The question is at which biaxial strain in the (0001) plane the band gap of LaLuO3 (P3m1) reaches 4.97 eV, within 0.01 eV. I answered it with HSE03 calculations in VASP 6.6.1. These values rest on structures relaxed with PBEsol. Settings other than 0, +1, +2 and +3 % cannot be run.

I started at +1 %, which gives 5.03 eV. Too high. One point does not tell which way to move, so the next run is at +2 % and gives 5.00 eV. From a straight line through the last two points, the target falls at about +3.0 %. At +3 %, the nearest setting, the result is 4.97 eV. This lies within the tolerance of the target, which ends the search.